Our target is an ionisation energy of 5.157 eV, with a tolerance of 0.100 eV, somewhere among 11 films that contain scandium. We calculate the candidates one by one with PBE in CP2K. The crystal structures were relaxed beforehand with PBEsol, a different method from the one used for these values.

Earlier calculations give the band gap of each candidate, listed in the table below.

| candidate | crystal structure | film | band gap (eV) |
|---|---|---|---|
| ScAlTeC(11-20) | R3m | 11.4 Å | 0.57 |
| ScGa2InO6(10-10) | P-3m1 | 8.6 Å | 1.86 |
| CuScO2(11-20) | P6_3/mmc | 8.0 Å | 2.11 |
| Sc5Al5In10P4N16(010) | – | 8 Å, P at the surface | 1.22 |
| Y2ScGaN4(11-20) | R3m | 8.2 Å | 0.67 |
| YScInN3(110) | I4mm | 4.7 Å | 0.64 |
| ScAlO3(11-20) | R3c | 5.1 Å | 3.60 |
| ScInSe3(11-20) | P6_3/mmc | 6.5 Å | 0.77 |
| ScAlMgO4(11-20) | R3m | 4.9 Å | 3.42 |
| Sc2TiSiO7(010) | Cm | 4.3 Å | 3.19 |
| YSc4N5(110) | I4/m | 10.2 Å | 0.52 |

The search is guided by a trend seen in earlier results for films that contain scandium. Those with a larger band gap mostly also have a higher ionisation energy.

For the first candidate, Y2ScGaN4(11-20), the calculation gives 3.111 eV.

The target lies above this result, so the search continues with Sc2TiSiO7(010), which has a larger band gap of 3.19 eV. It yields 5.252 eV.

This crystal therefore meets the target of 5.157 eV, and the search is complete after two runs.